**Candidate selection for a required density of states near the Fermi level among films that contain tungsten**

Which of 10 films that contain tungsten has a density of states near the Fermi level of 0.971 states/eV per atom, within 0.020 states/eV per atom? Candidates are calculated one by one, using PBEsol in Quantum ESPRESSO 7.5.

The table below lists the mean nearest-neighbour distance of every candidate, as obtained in earlier calculations.

<table>
<tr><th>candidate</th><th>crystal structure</th><th>film</th><th>mean nearest-neighbour distance (Å)</th></tr>
<tr><td>AuW(110)</td><td>CsCl type</td><td>4.5 Å</td><td>2.686</td></tr>
<tr><td>Ti2NbW3C6(010)</td><td>C2/m</td><td>4.6 Å</td><td>2.089</td></tr>
<tr><td>AlRu2W(110)</td><td>Heusler</td><td>6.4 Å</td><td>2.564</td></tr>
<tr><td>WMoN2(100)</td><td>Imm2</td><td>4.3 Å</td><td>2.075</td></tr>
<tr><td>Ta3W2B5(001)</td><td>–</td><td>8 Å, W at the surface</td><td>2.053</td></tr>
<tr><td>W6C5(110)</td><td>C2/m</td><td>13.1 Å</td><td>2.065</td></tr>
<tr><td>ReW2(001)</td><td>Fmmm</td><td>13.3 Å</td><td>2.659</td></tr>
<tr><td>HfWN2(10-10)</td><td>P-3m1</td><td>5.0 Å</td><td>2.087</td></tr>
<tr><td>WN(10-10)</td><td>NiAs type</td><td>4.9 Å</td><td>2.103</td></tr>
<tr><td>Nb4WO5(110)</td><td>–</td><td>10 Å, W at the surface</td><td>1.992</td></tr>
</table>

Earlier results for films that contain tungsten show that those with a larger mean nearest-neighbour distance mostly have a higher density of states near the Fermi level. This guides the choice of candidates. The first candidate is WN(10-10), with a density of states near the Fermi level of 0.414 states/eV per atom. This is below the target, so a crystal with a larger mean nearest-neighbour distance was chosen next: AlRu2W(110), whose mean nearest-neighbour distance is 2.564 Å. It gives 0.573 states/eV per atom. The value falls short of the target. We therefore moved to AuW(110), whose mean nearest-neighbour distance is larger at 2.686 Å, and obtained 1.557 states/eV per atom. The straight line through the two latest results meets the target at a mean nearest-neighbour distance of about 2.613 Å. Among the remaining crystals ReW2(001), with 2.659 Å, is closest, and its result is 0.933 states/eV per atom. Outcome: no match found. The guiding rule, taken together with the results so far, places the mean nearest-neighbour distance of the required crystal between 2.659 Å and 2.686 Å. No untried candidate lies in that interval. Closest result recorded: ReW2(001), with 0.933 states/eV per atom.